# Finding the share of Se replaced by S that gives InCuSe2 (I-42d) a chosen lattice parameter c

At which share of Se replaced by S does the lattice parameter c of InCuSe2 (I-42d) reach 11.1961 Å, within 0.0300 Å? This section answers the question with PET-OMat-S calculations in UPET 0.3.1. The runs can only be made at the following settings: 0, 25, 50, 75 and 100 %.

The search begins with a run at 75 %, which gives 11.3377 Å. We are above the target, but one run cannot tell us the direction. A second run at 25 % gives 11.6302 Å. Following a straight line through the last two points, the target should lie near 99 %. So the next run is at 100 %, the closest setting, and gives 11.1933 Å. This is within the tolerance. The search ends at 100 %, with a value of 11.1933 Å.

The table below lists all the runs described above, in the order in which they were carried out.

```
share replaced (%)	c (Å)
75	11.3377
25	11.6302
100	11.1933
```